A search among crystals of space group I-4m2 for a chosen maximum zone-centre phonon frequency without LO shift

The task is to identify, from 12 crystals of space group I-4m2, a crystal whose maximum zone-centre phonon frequency without LO shift equals 172.0 cm⁻¹ within 30.0 cm⁻¹. I proceed candidate by candidate, calculating the maximum zone-centre phonon frequency without LO shift with MACE-MPA-0 in MACE 0.3.16. From earlier calculations, the bulk modulus of each candidate is already known. I list these values in the following table.

| candidate | bulk modulus (GPa) |
|---|---|
| SrVNiAs2 | 59.76 |
| MnMoN | 155.88 |
| GaIn2Sb3 | 43.69 |
| HfCoPdSi2 | 187.32 |
| CdHgTeSe | 36.22 |
| Sr2CrMoO8 | 54.46 |
| Si2Ge3Pb | 51.73 |
| CaCoNiP2 | 98.78 |
| La2ZnMo3O10 | 103.06 |
| Ga2BSbAs2 | 64.32 |
| ZrNiRuSi2 | 196.23 |
| LaTaGe2O8 | 170.01 |

To choose among the candidates, I rely on a trend seen in earlier results for crystals of space group I-4m2: where the bulk modulus is higher, the maximum zone-centre phonon frequency without LO shift is mostly higher as well.

1. The search starts with SrVNiAs2. Its maximum zone-centre phonon frequency without LO shift is 243.3 cm⁻¹.
2. The result is above the target. Moving to a lower bulk modulus, I took GaIn2Sb3, at 43.69 GPa, which gives 188.3 cm⁻¹.

I stop here, since this crystal meets the target of 172.0 cm⁻¹.